The share of Zn replaced by Mg is sought at which ZnSiN2 (Pna2_1) has a formation energy of -0.9936 eV/atom within 0.0200 eV/atom. Each run is a PET-MAD-S 1.6 calculation in UPET. Calculations are available only at 0, 25, 50, 75 and 100 %.

The search begins at 50 %, giving -1.2006 eV/atom. Since the result is too low and the direction is not yet known, a second run at 75 % follows, giving -1.2952 eV/atom. The change went the wrong way. At 25 %, on the other side, the result is -1.1011 eV/atom. Moving further in the same direction, a run at 0 % gives -1.0029 eV/atom. This meets the target within the tolerance, and no further runs are needed.